The question is which of 10 lead-doped crystals that contain germanium has a change in volume per atom of 1.786 %, within 0.200 %. To answer it, the change in volume per atom is calculated with PBEsol in the unnamed code, one candidate after the other.

Earlier calculations give the distance to the site's neighbours for every candidate, as shown in the table.

<table>
<tr><th>candidate</th><th>crystal structure</th><th>defect</th><th>mean distance to neighbours (Å)</th></tr>
<tr><td>Sr2GeS4</td><td>P2_1/m</td><td>Pb-doped, cell of 28 atoms</td><td>3.00</td></tr>
<tr><td>GeSn4Te5</td><td>I4</td><td>Pb-doped, cell of 40 atoms</td><td>3.16</td></tr>
<tr><td>Ga4GeO8</td><td>C2/m</td><td>Pb-doped, cell of 26 atoms</td><td>2.25</td></tr>
<tr><td>MgCu2GeTe4</td><td>I-42m</td><td>Pb-doped, cell of 40 atoms</td><td>3.08</td></tr>
<tr><td>BaMg2Ge2</td><td>I4/mmm</td><td>Pb-doped, cell of 25 atoms</td><td>2.93</td></tr>
<tr><td>Li4MgHg2Ge</td><td>R3m</td><td>Pb-doped, cell of 32 atoms</td><td>2.90</td></tr>
<tr><td>GeO2</td><td>P4_2/mnm</td><td>Pb-doped, cell of 24 atoms</td><td>2.09</td></tr>
<tr><td>LaIrGe</td><td>I4_1md</td><td>Pb-doped, cell of 30 atoms</td><td>2.68</td></tr>
<tr><td>Ni2Pt2SiGe3</td><td>Pm</td><td>Pb-doped, cell of 32 atoms</td><td>2.81</td></tr>
<tr><td>NiPdSiGe</td><td>Pm</td><td>Pb-doped, cell of 32 atoms</td><td>2.74</td></tr>
</table>

Earlier results for lead-doped crystals that contain germanium show that those with a larger distance to the site's neighbours mostly have a smaller change in volume per atom. This guides the choice of candidates.

We start with Pb-doped Sr2GeS4, which gives 0.054 %. The value falls short of the target, so the next choice is Pb-doped LaIrGe, whose distance to the site's neighbours is smaller at 2.68 Å. Its result is 1.925 %. This crystal is the one that was looked for, and the search ends here.